At which strain along [001] under uniaxial stress does the uniaxial stress of CdTe (zinc blende) reach 0.342 GPa, to within 0.030 GPa? Calculations with PW91 in SIESTA can answer that. The calculations can only be run at a fixed set of settings: -1.6, -0.8, +0.8 and +1.6 %.

To begin with, a calculation at -1.6 % yields -0.322 GPa. It is well established that more stretching needs more tensile stress. Given that the current value is too low, -0.8 % is the natural next choice, and it yields -0.171 GPa. Going by a straight line through the last two runs, the target should be near +1.92 %. The nearest setting, +1.6 %, produces 0.355 GPa. Close enough: the search is complete.